**Setting the band gap of GaInO3 (R32) through the biaxial strain in the (10-10) plane**

Calculations with HSE06@PBE in GPAW are used to find at which biaxial strain in the (10-10) plane the band gap of GaInO3 (R32) comes to 3.292 eV, within 0.020 eV. Before these calculations, all structures had been relaxed with PBEsol. Runs are possible only at -1.5, 0, +1.5 and +3 %.

First run: 0 %, giving 3.224 eV. This lies below the target. A second setting, +1.5 %, is tried to find the direction. The result is 3.040 eV. That moved away from the target. We switch to −1.5 % and get 3.301 eV. This value is within the tolerance of the target. The search took three runs in total. By interpolation, a value of exactly 3.292 eV corresponds to about −1.32 %.